### Choosing the strain along [1-100] under uniaxial stress that gives Si5SnC6 (P3m1) a wanted effective hole mass

We want the strain along [1-100] under uniaxial stress at which Si5SnC6 (P3m1) has an effective hole mass of 1.138 mₑ, give or take 0.005 mₑ. To find it we run GFN1-xTB calculations with tblite. Keep in mind, though, that runs are possible at -3, -2, -1 and 0 % and nowhere in between.

Our opening run at 0 % yields 1.214 mₑ. The first run lay at the limit of the available settings, and its value is too high. Of the settings left, −1 % is taken next. The result is 1.161 mₑ.

We're heading in the right direction, just not far enough yet. Going on to −2 % gives 1.137 mₑ. So we have hit the target of 1.138 mₑ within the tolerance, and it took three runs in total. For exactly 1.138 mₑ, interpolation between the runs gives about −1.96 %.